Which of the crystals that contain lead has the wanted band gap?

In this exercise, the band gap of 12 crystals that contain lead is calculated one at a time with HSE06 in VASP until one comes within 0.100 eV of 1.263 eV. Before these calculations, the structures had been relaxed with another method, PBEsol.

The mean atomic mass of each candidate is already known and is listed below:

| candidate | mean atomic mass (u) |
|---|---|
| HfTi2Pb3O9 (Pmm2) | 69.3 |
| Ni3Pb2S2 (R-3m) | 93.5 |
| Cs2GePbCl6 (Fm-3m) | 75.8 |
| Sr2ZrPbO6 (Pmm2) | 57.0 |
| Sr2TiPbO6 (P4mm) | 52.6 |
| BaZr2PbO6 (Amm2) | 62.3 |
| Pb4SeS3 (R-3m) | 125.5 |
| Ti2SnPbO6 (P4/mmm) | 51.8 |
| PbSb2O6 (R3) | 60.7 |
| SrTi2PbO6 (I4mm) | 48.7 |
| Ti2SnPb3O9 (Pmm2) | 65.3 |
| MgPbSe2 (R-3m) | 97.4 |

In earlier results for crystals that contain lead, crystals with a higher mean atomic mass mostly show a smaller band gap. That is the rule used here to select candidates.

As a first candidate, BaZr2PbO6 gives 4.997 eV. That is too high, so the next candidate should have a higher mean atomic mass: Pb4SeS3, with 125.5 u. It gives 0.743 eV. Since the result is too low, we pick a crystal with a lower mean atomic mass, namely MgPbSe2 (97.4 u), and get 1.214 eV. Here the search ends, since this is the crystal we wanted.